This section looks for one among 10 crystals that contain calcium with a band gap of 5.4 eV, within 0.2 eV. Candidates are calculated one at a time with HSE06 in VASP. These calculations start from structures relaxed with PBEsol.

The candidates and their known values of mean atomic mass are shown below.

| candidate | structure | mean atomic mass (u) |
|---|---|---|
| CaO | rock salt | 28 |
| CaLiCrF6 | P-31c | 24 |
| Ca2RuH6 | Fm-3m | 21 |
| Ca2MgSe3 | Immm | 57 |
| CaMn2P2 | P-3m1 | 42 |
| BaCaLi2Sb2 | P-3m1 | 72 |
| BaCaHf2O6 | Pm | 63 |
| CaCu2GeTe4 | I-4 | 94 |
| Ca2TeSe | P4/nmm | 72 |
| CaTiSnPbO6 | F-43m | 51 |

The choice is guided by earlier results. For crystals that contain calcium, those with a higher mean atomic mass mostly show a smaller band gap. First, Ca2MgSe3 is calculated. The result is 3.2 eV. This lies below the target. A crystal with a lower mean atomic mass is tried next: CaLiCrF6, at 24 u. The result is 6.0 eV. A linear estimate from the last two results places the target near a mean atomic mass of 31 u. The closest remaining candidate is CaO (28 u). It gives 5.3 eV. This crystal is the one sought. The search took three runs.